Using SevenNet-l3i5 in SevenNet, I calculate the mean nearest-neighbour distance of 8 crystals that contain arsenic one at a time until one reaches 2.0534 Å within 0.0300 Å. The candidates and their known mean atomic mass are as follows.

| candidate | mean atomic mass (u) |
|---|---|
| Al4As3N (P-43m) | 43 |
| SrNi2As2 (P4/nmm) | 71 |
| Al3InAsN3 (Pm) | 39 |
| Ga2In3AsP4 (R3m) | 68 |
| ScAs (rock salt) | 60 |
| Ba2AsPBr2 (P1) | 90 |
| Cu5As (R32) | 65 |
| GaInBiAs (P3m1) | 117 |

I choose the next candidate using a trend seen earlier for crystals that contain arsenic: where the mean atomic mass is higher, the mean nearest-neighbour distance is mostly larger as well.

The search begins with ScAs. Its mean nearest-neighbour distance is 2.7441 Å.

Above the target. A crystal with a lower mean atomic mass comes next, Al3InAsN3 with 39 u, giving 1.9834 Å.

The straight line through the last two results crosses the target at a mean atomic mass near 41 u. The nearest candidate still open is Al4As3N, with 43 u, and its result is 2.1574 Å.

After three runs, I stopped the search at this point. The results so far and the rule guiding the search place the wanted crystal at a mean atomic mass between 39 u and 43 u, yet none of the candidates I have not tried falls in that interval. The closest result was that of Al3InAsN3, at 1.9834 Å.